### Finding the share of Nb replaced by Hf that gives Nb2AsP (Cm) the wanted distance to the site's neighbours

At which share of Nb replaced by Hf does the distance to the site's neighbours of Nb2AsP (Cm) reach 2.6302 Å, within 0.0010 Å? I ran PET-MAD-S 1.6 calculations in UPET 0.3.1 to find out. The settings we could run are 0, 5.56, 8.33 and 16.67 %. Nothing in between was computed.

Run 1 at 5.56 % comes out at 2.6278 Å. Below target. To see which way to go, the next run is at 16.67 %, with 2.6431 Å. Drawing a straight line through the last two results puts the target near 7.3 %. I ran the nearest setting, 8.33 %, and got 2.6305 Å. That meets the target of 2.6302 Å within the tolerance. The search is finished.